The goal is a density of states near the Fermi level of 0.83 states/eV per atom for TaNb2AlW4 (P4/mmm), within 0.01 states/eV per atom. We change the biaxial strain in the (110) plane and calculate the density of states near the Fermi level with SCAN, using VASP 6.6.1. We did not relax the structures with the same method. The relaxation was done before, with r2SCAN. Pick the setting from this list: 0, +1.2, +2.4 and +3.6 %. Other values cannot be run.

The first run is at 0 %. It gives 0.79 states/eV per atom.
The result of the first run, at an end setting, is too low. This leaves settings on one side only. So +1.2 % is the next choice. It gives 0.83 states/eV per atom.
That meets the target of 0.83 states/eV per atom. No more runs are needed.